# Matching a required effective hole mass within a set of crystals of space group Imm2 that contain phosphorus

Which of 13 crystals of space group Imm2 that contain phosphorus has an effective hole mass of 0.155 mₑ, within 0.010 mₑ? Candidates were calculated one at a time using PBEsol in VASP. The table below records the minimum direct gap of each candidate, as obtained in earlier calculations.

| candidate | minimum direct gap (eV) |
|---|---|
| Al2GaIn2P5 | 1.42 |
| Al2GaP3 | 1.78 |
| Ga2In3P5 | 0.85 |
| Al5AsP4 | 1.29 |
| Al3Ga2As3P2 | 1.28 |
| AlGa4As4P | 0.90 |
| Al5As4P | 1.30 |
| Al4InAs2P3 | 1.23 |
| Al3As2P | 1.46 |
| Al3GaInP5 | 1.32 |
| Ga3AsP2 | 1.30 |
| GaB2P3 | 0.64 |
| Al3Ga2As4P | 1.20 |

Previous results for crystals of space group Imm2 that contain phosphorus had shown that a larger minimum direct gap was mostly accompanied by a larger effective hole mass, and the next pick was based on this.

The initial candidate, Al4InAs2P3, yielded an effective hole mass of 0.286 mₑ.

To bring the value down, a smaller minimum direct gap was needed. Ga2In3P5, at 0.85 eV, was calculated and returned 0.154 mₑ.

The result met the target of 0.155 mₑ within the tolerance, so this was the crystal being sought.